**Screening crystals that contain chlorine by minimum direct gap**

Question: which of 12 crystals that contain chlorine has a minimum direct gap of 6.59 eV, within 0.20 eV? We calculate the minimum direct gap with PBE0@PBE in GPAW, one candidate at a time. All structures were first relaxed with PBEsol. The calculations here then started from them. The mean atomic mass is known for all candidates. Here it is:

| candidate | mean atomic mass (u) |
|---|---|
| Ba2SbCl (R-3m) | 108.0 |
| Rb2BrCl (P4/mmm) | 71.6 |
| CsClO3 (Pnma) | 43.3 |
| K2MgCl2F2 (I4/mmm) | 30.2 |
| Cs2PtCl6 (Fm-3m) | 74.8 |
| RbCl (rock salt) | 60.5 |
| CaCl2 (Pnnm) | 37.0 |
| BaSrLi2Cl6 (P4/mmm) | 45.2 |
| CsKCl2 (R-3m) | 60.7 |
| KTlCl2 (P-3m1) | 78.6 |
| Cs3LuBr3Cl3 (R3m) | 92.0 |
| LiClO4 (Cmcm) | 17.7 |

In earlier results for crystals that contain chlorine, mean atomic mass and minimum direct gap mostly move in opposite directions: a higher mean atomic mass, a smaller minimum direct gap. That tells us where to look.

We start with Cs3LuBr3Cl3, which gives 6.34 eV. Since that is too low, we pick a crystal with a lower mean atomic mass, namely KTlCl2 at 78.6 u. It gives 5.35 eV. KTlCl2 went the wrong way, against the rule of thumb. The mean atomic mass does not decide everything. We continue. Since that is too low, we pick a crystal with a lower mean atomic mass, namely CsKCl2 at 60.7 u. It gives 7.11 eV. Too high. So next a crystal with a higher mean atomic mass: Rb2BrCl, whose mean atomic mass is 71.6 u. It gives 6.45 eV. This crystal meets the condition, and the search ends here.